# Finding the biaxial strain in the (100) plane that gives Sb2Se3 (Pnma) a target volume per atom

For Sb2Se3 (Pnma) we ask which biaxial strain in the (100) plane gives a volume per atom of 26.78 Å³ within 0.03 Å³. The answer comes from a series of PBE+D3(BJ) calculations carried out in VASP. Keep in mind that runs are possible only at 0, +0.75, +1.5 and +2.25 %.

At 0 %, the starting point, the result is 26.35 Å³. So far the result is too low. We know that stretching a crystal usually gives it more volume, and this tells us which side to move to. The next setting is +0.75 %, and it gives 26.56 Å³. Drawing a straight line through the last two points, we expect the target at about +1.54 %. At +1.5 %, the nearest setting we can use, the result is 26.79 Å³. With this, we are within the tolerance of the target, and no further runs are needed.